Pressure as a means of setting the minimum direct gap of GaInAsP (Pmm2)

Using VASP 6.6.1 with B1WC, we determine the pressure at which the minimum direct gap of GaInAsP (Pmm2) comes to 1.193 eV, allowing a tolerance of 0.008 eV. Relaxation of the crystal structures had been carried out earlier, with HSE06. Runs are limited to 0, 0.5, 1 and 2 GPa, and no intermediate settings are available.

The initial calculation at 0.5 GPa yields 1.141 eV. As the result is too low and the direction of change is not yet known, a second calculation follows at 2 GPa. It yields 1.266 eV. The last two results define a straight line that meets the target at about 1.12 GPa. At 1 GPa, the nearest setting available, the value is 1.193 eV. With this, the target of 1.193 eV is met within the tolerance, and the search stops here.

The table below gives the complete set of runs described here, in chronological order.

<table>
<tr><th>pressure (GPa)</th><th>minimum direct gap (eV)</th></tr>
<tr><td>0.5</td><td>1.141</td></tr>
<tr><td>2</td><td>1.266</td></tr>
<tr><td>1</td><td>1.193</td></tr>
</table>